**Pressure needed for a given lattice parameter a in BaZrAl2O6 (R32)**

For BaZrAl2O6 (R32), the aim is to locate the pressure at which the lattice parameter a equals 5.3165 Å within 0.0020 Å. The runs below were done with PET-OMAD-S in UPET. For this question the available runs cover 0, 1.5, 3 and 4.5 GPa only.

The opening run is made at 0 GPa and comes out at 5.3415 Å. Given that pressure usually shortens the lattice parameters, a result that is too high calls for a move toward 3 GPa. The run there gives 5.3152 Å. The value is close enough to the target of 5.3165 Å, which ends the search after two runs.